Which pressure sets the volume per atom of BiFeO3 (R3c) to a given value

Calculations with PBEsol in the unnamed code were used to find the pressure at which the volume per atom of BiFeO3 (R3c) is 12.2 Å³, within 0.1 Å³. Only 0, 2.5, 5, 7.5 and 10 GPa can be run, and nothing in between.

The initial calculation at 10 GPa gives 11.2 Å³. The value so far is too low. Since pressure lowers the volume per atom, the next setting to try is 5 GPa, which gives 11.6 Å³. The last two runs, joined by a straight line, reach the target at roughly -2.5 GPa. At 0 GPa, the nearest possible setting, the result is 12.1 Å³. That is close enough to 12.2 Å³ to be within the tolerance, so no further runs are needed.